revTPSS calculations in VASP are used to find, among 8 crystals of space group R-3m, one with a formation energy of -0.7672 eV/atom. A result within 0.0500 eV/atom counts as a match. Candidates are calculated one by one.

The table lists the mean nearest-neighbour distance of each candidate, taken from earlier calculations.

```
candidate,mean nearest-neighbour distance (Å)
Tl2CdSe2O6,1.99
CoRh,2.56
Si5SnN8,1.84
InSn,3.30
Ca2MgP2O8,1.70
Al4NiPtRu2,2.52
Rb2CdSe2O6,2.01
Na2HCl,2.60
```

For crystals of space group R-3m, the mean nearest-neighbour distance and the formation energy mostly rise together. Earlier results show this. The choice of the next candidate follows it. First candidate: CoRh, with a formation energy of 0.0887 eV/atom. Too high. Rb2CdSe2O6 is chosen next for its smaller mean nearest-neighbour distance of 2.01 Å. The result is -1.2630 eV/atom. This is too low. A crystal with a larger mean nearest-neighbour distance is next: Al4NiPtRu2, with 2.52 Å. It gives -0.7790 eV/atom. This crystal is the one sought. The search ends.